At which biaxial strain in the (100) plane does the in-plane stress of Pt5RuSiGe2 (Pm) reach -3.33 GPa, within 0.30 GPa? Calculations with PBE in VASP 6.6.1 answer this. The available settings are limited to -2, -1, +1 and +2 %.

The search starts at -1 %, which gives -1.47 GPa. It is known that more stretching needs more tensile stress. The value so far being too high, -2 % was chosen next and gave -3.21 GPa. This lies within the tolerance of the target, so the search ends.